Question for this entry: at which pressure does the lattice parameter c of VN (P4/nmm) come to 4.18 Å (within 0.01 Å)? I answer it with PBE runs in VASP. The settings open to me are 0, 2, 4 and 8 GPa, and nothing else.

Starting at 0 GPa, I get 4.23 Å. Result is too high. From physics, pressure usually shortens the lattice parameters. Next I ran 2 GPa, and it gave 4.22 Å. The last two runs, joined by a straight line, point to about 10.0 GPa. The closest I can take is 8 GPa, which gives 4.18 Å. Close enough to 4.18 Å. Search done.